**Films that contain aluminium selected by their ionisation energy**

We ask which of 12 films that contain aluminium has an ionisation energy of 5.38 eV, within 0.07 eV. The ionisation energy is calculated with PBEsol in VASP, one candidate at a time.

For each candidate, the table below lists the band gap obtained in earlier calculations.

| candidate | crystal structure | film | band gap (eV) |
|---|---|---|---|
| AlGa2As3(11-20) | P3m1 | 4.0 Å | 1.612 |
| Al2PN(11-20) | P3m1 | 8.6 Å | 1.056 |
| AlGaInP3(010) | Cm | 7.9 Å | 1.279 |
| AlAgO2(11-20) | R-3m | 7.2 Å | 1.457 |
| Al2InSb3(100) | I-4m2 | 8.9 Å | 0.640 |
| YAlN2(11-20) | P3m1 | 3.4 Å | 1.709 |
| Al2Si2O7(001) | – | 9 Å, Al at the surface | 4.750 |
| Al2CS(11-20) | R3m | 6.9 Å | 1.078 |
| AlGaS3(010) | Cc | 12.8 Å | 2.144 |
| AlGa4Sb5(11-20) | R3m | 4.3 Å | 1.018 |
| Al2AsP(11-20) | R3m | 17.8 Å | 0.899 |
| Y2ScAlO6(11-20) | P-6m2 | 3.5 Å | 3.604 |

The choice of candidates is guided by earlier results for films that contain aluminium, in which a larger band gap usually came with a higher ionisation energy.

A first calculation on Al2InSb3(100) yields 4.76 eV. Being below the target, this result leads us to AlGa2As3(11-20), which has a larger band gap of 1.612 eV. The calculation returns 5.37 eV. Since this result falls within the tolerance, this is the crystal that was sought, found after two runs.